At what strain along [001] under uniaxial stress is the mean nearest-neighbour distance of Sr3HfTi2O9 (P4/mmm) equal to 2.1161 Å, within 0.0010 Å? PBEsol calculations in VASP give the answer. The available settings are -2.4, -1.2, 0, +1.2 and +2.4 %, and no others can be run.

At -2.4 % the result is 2.1048 Å.

The value so far is too low. Since stretching a crystal usually moves its atoms apart, the next setting is -1.2 %. It gives 2.1122 Å.

The last step went the right way but not far enough. At 0 %, further on, the result is 2.1197 Å.

No available setting reaches 2.1161 Å within the tolerance. The results for -1.2 % and 0 %, which are neighbours, enclose it. Of these, 0 % is closer, giving 2.1197 Å. Drawing a straight line between them, the target is met near -0.6 %.